Tuning ZrHf3Mo8 (R3m) to a wanted strain normal to the plane by varying the biaxial strain in the (0001) plane

To find the biaxial strain in the (0001) plane that brings the strain normal to the plane of ZrHf3Mo8 (R3m) to -1.72 % (within 0.20 %), I ran a series of PET-OMAD-S calculations with UPET. The choice is limited to -1.6, -0.8, +0.8 and +1.6 %, so any answer has to be one of those.

I started at +0.8 %, which gives -0.96 %. At this point the result is too high. The physics helps here: a crystal that is stretched in a plane usually gets thinner across it. So +1.6 % is the sensible next step, and it returns -1.85 %. The result is within the tolerance around the target, which ends the search after two runs. For exactly -1.72 %, interpolation between the runs gives about +1.483 %.